This search asks which biaxial strain in the (100) plane gives ZnAgPt2 (Pmmm) a volume per atom of 14.621 Å³, to within 0.030 Å³. Each step is a PBEsol calculation in the unnamed plane-wave code. We can compute the crystal only at -2, -1, 0, +1 and +2 %.

We start at 0 % and obtain 14.909 Å³. The current value is too high. It is known that stretching a crystal usually gives it more volume, so the search shifts to -2 % and finds 14.633 Å³. This result lies close enough to the target of 14.621 Å³, and the search ends after two runs.